I search 14 crystals that contain selenium for a band gap of 0.609 eV, within 0.090 eV. Each candidate gets its own PBEsol calculation in GPAW 26.7.0. The table below lists the formation energy of each candidate from earlier calculations.

| candidate | structure | formation energy (eV/atom) |
|---|---|---|
| Zn4Be2Te3Se3 | Cm | -0.499 |
| CoNiSe2 | P-3m1 | -0.248 |
| Cd4Se3S | P-43m | -0.580 |
| Y2SeO2 | I4/mmm | -3.168 |
| Ca4TeSe3 | Pm-3m | -1.905 |
| Si2Se3S | C2 | -0.463 |
| Sn4Te3SeS4 | Cm | -0.285 |
| MgAg2GeSe4 | I-4 | -0.419 |
| Zn2InAgSe4 | I-42m | -0.507 |
| CdAg2SiSe4 | I-4 | -0.319 |
| Sb2Se | I4_1/amd | -0.086 |
| MgZnHg2Se4 | Pmm2 | -0.568 |
| Sn4Te2SeS | P2/m | -0.354 |
| Pb2TeSe5 | C2/c | -0.151 |

Earlier results for crystals that contain selenium show that those with a higher formation energy mostly have a smaller band gap, and I use that to guide the choice.

Y2SeO2 goes first, at 2.129 eV. Since the result lies above the target, I pick Ca4TeSe3, whose formation energy is higher at -1.905 eV/atom. It gives 1.734 eV. The value is too high. Next is Cd4Se3S, with a higher formation energy of -0.580 eV/atom, and it gives 0.584 eV. This lies within the tolerance, so the search ends with this crystal after three runs.